Mean nearest-neighbour distance across crystals that contain tellurium: locating a target value

The candidates are 13 crystals that contain tellurium, and the target is a mean nearest-neighbour distance of 2.45 Å, within 0.02 Å. Calculations with PBE+D3(BJ) in the unnamed plane-wave code treat them one at a time.

The mean atomic mass of each candidate is already known and listed below.

| candidate | mean atomic mass (u) |
|---|---|
| ZrGeTe (P4/nmm) | 97.2 |
| Ga3TlGe4Te4 (Cm) | 101.2 |
| Sb2As2Te3SeS2 (P-1) | 91.9 |
| Mo3TeSeS4 (Cm) | 69.2 |
| ZrWTe2S2 (P-6m2) | 99.1 |
| NbWTe4 (Cm) | 131.2 |
| Ga3Au3TeSe5 (Cm) | 110.2 |
| BiSb3Te2Se3S (Cm) | 109.8 |
| Te7Se5 (P1) | 107.3 |
| ZrHf2Te2S4 (C2/m) | 92.4 |
| WMoTe4 (P2_1/m) | 131.7 |
| Sb2Te3 (C2/m) | 125.3 |
| Sb8Te9 (R-3m) | 124.9 |

The choice is guided by earlier results for crystals that contain tellurium: in these, a higher mean atomic mass mostly comes with a larger mean nearest-neighbour distance. ZrHf2Te2S4 comes first and gives 2.61 Å. The next candidate, Mo3TeSeS4, has a lower mean atomic mass of 69.2 u, chosen because the last result was too high. Its result is 2.44 Å. This crystal is the one sought, which ends the search after two runs.